Using mBJ in VASP 6.6.1, we search for the pressure that brings the band gap of SiGeO4 (Cmmm) to 4.97 eV, accepting any result within 0.02 eV. The crystal structures were relaxed beforehand with PBEsol, a different method from the one used for these values. The calculations can be done at 0, 1.5, 3 and 6 GPa and at no other settings.

At 0 GPa, the starting point, the result is 4.82 eV.

The first run already used the setting at the end of the range, and its value came out too low. Only settings on one side remain, so the next run used 1.5 GPa, which gave 4.90 eV.

The last two runs define a straight line that crosses the target at about 2.8 GPa. At 3 GPa, the closest setting we can use, the result is 4.98 eV.

This lies close enough to the target value of 4.97 eV, so no further runs are needed.